# Reaching a set mean nearest-neighbour distance in HgSe (zinc blende) by changing the share of Se replaced by Te

The question is at which share of Se replaced by Te the mean nearest-neighbour distance of HgSe (zinc blende) reaches 2.755 Å, within 0.008 Å. We answer it with PET-OMat-S+D3(BJ) calculations in UPET. The settings we can actually compute are 0, 25, 50, 75 and 100 %, and no others.

The first calculation is at 100 %, and it gives 2.838 Å. The first run used an end of the available range and gave a value above the target. Only settings on one side remain, so 50 % is run next. It gives 2.732 Å.

Since 50 % and 100 % bracket the target, the next run is at 75 %, between them: 2.757 Å. That lands within the tolerance around the target 2.755 Å, and we stop.